## The volume per atom of SrLi2HfGe2 (P-62m) as a function of strain along [11-20] under uniaxial stress: search for the target value

Sought is the strain along [11-20] under uniaxial stress at which SrLi2HfGe2 (P-62m) has a volume per atom of 20.37 Å³, within 0.02 Å³. Calculations with PBE in GPAW are used. Results can be obtained at -3.6, -2.4, -1.2 and 0 % and at no intermediate or additional settings.

The calculation at 0 % yields 20.52 Å³.

It is known that stretching a crystal usually gives it more volume. With the current value too high, -1.2 % was therefore chosen next, and 20.37 Å³ was obtained.

This is within the tolerance, and the search ends.